## Searching films with (111) faces for a target maximum atomic spin moment

The aim is to find, among 10 films with (111) faces, one with a maximum atomic spin moment of 0.7 μB, within a tolerance of 0.1 μB. The calculations use LDA (VWN) in FLEUR MaX-R8.1 and are done one candidate at a time. The atomic positions and cell shapes were taken from a prior relaxation with PBE.

Earlier calculations give the density of states near the Fermi level for every candidate, as shown in the following table.

| candidate | crystal structure | film | DOS within 0.2 eV of the Fermi level (states/eV per atom) |
|---|---|---|---|
| VAg3(111) | Cu3Au type | 9.5 Å | 1.0 |
| FeNi3(111) | – | 10 Å, Ni at the surface | 0.9 |
| CoPd3(111) | Cu3Au type | 4.5 Å | 1.6 |
| Co5Rh2(111) | – | 14 Å, Rh at the surface | 1.4 |
| VPt3(111) | Cu3Au type | 13.6 Å | 1.2 |
| Co5Ni2(111) | – | 14 Å, Ni at the surface | 1.3 |
| Ni(111) | fcc | 8.1 Å | 1.9 |
| Fe5Ni9Pt6(111) | – | 10 Å, Pt at the surface | 0.9 |
| Fe(111) | bcc | 12.2 Å | 1.2 |
| MnPt3(111) | Cu3Au type | 11.3 Å | 1.0 |

Among films with (111) faces, a higher density of states near the Fermi level has mostly gone with a smaller maximum atomic spin moment in earlier results. We use this to pick the next candidate. First we calculate FeNi3(111), which gives 2.9 μB. Since the result exceeds the target, the next choice is CoPd3(111), whose density of states near the Fermi level of 1.6 states/eV per atom is higher. It yields 2.2 μB. The result lies above the target, so the search moves to a higher density of states near the Fermi level. Ni(111), at 1.9 states/eV per atom, gives 0.7 μB. This crystal is the one the search was for. It took three runs to find it.